The aim is to find, among 10 crystals of space group P-6m2, one with an elastic constant C44 of 46.52 GPa (tolerance 7.00 GPa). Each candidate is calculated in turn with MACE-MPA-0 in MACE.

Earlier calculations give the following volumes per atom for the candidates:

| candidate | volume per atom (Å³) |
|---|---|
| YGaIn2O6 | 13.642 |
| Sc2GaInO6 | 12.411 |
| Al3Ni2Cu3 | 13.241 |
| Ni3Pd | 12.227 |
| WMo2N3 | 9.948 |
| Cu3Pd3Sn2 | 15.646 |
| Ba3Te2Se | 42.016 |
| WMo7N8 | 9.936 |
| Lu2GaInO6 | 13.071 |
| Sc2GaInSe6 | 26.173 |

Previous results for crystals of space group P-6m2 say that a larger volume per atom mostly means a lower elastic constant C44, at least within this group. The search relies on that.

1. The calculated elastic constant C44 of WMo7N8, the first candidate, is 194.87 GPa.
2. Too high. Moving to a larger volume per atom, I ran Sc2GaInSe6 (volume per atom 26.173 Å³) and got 22.33 GPa.
3. The result is too low. Cu3Pd3Sn2, whose volume per atom is 15.646 Å³ and so smaller, gives 37.43 GPa.
4. Too low. Moving to a smaller volume per atom, I ran Al3Ni2Cu3 (volume per atom 13.241 Å³) and got 42.62 GPa.

That is close enough to 46.52 GPa to be within the tolerance, so this crystal is the one sought.